**Finding the pressure that sets the Fermi velocity of NbWMo (P3m1)**

We look for the pressure at which NbWMo (P3m1) has a Fermi velocity of 8.16 ×10⁵ m/s, within 0.01 ×10⁵ m/s. The runs use r2SCAN in VASP. The search is limited to 0, 2, 4 and 6 GPa. Runs at other settings are not possible.

Starting at 0 GPa yields 8.02 ×10⁵ m/s.
After a first run at the end of the range that came out too low, only one direction is left. 2 GPa gives 8.10 ×10⁵ m/s.
A straight line through the last two points gives about 3.5 GPa. The nearest available setting is 4 GPa. It yields 8.16 ×10⁵ m/s.
The value is close enough. The search ends after three runs.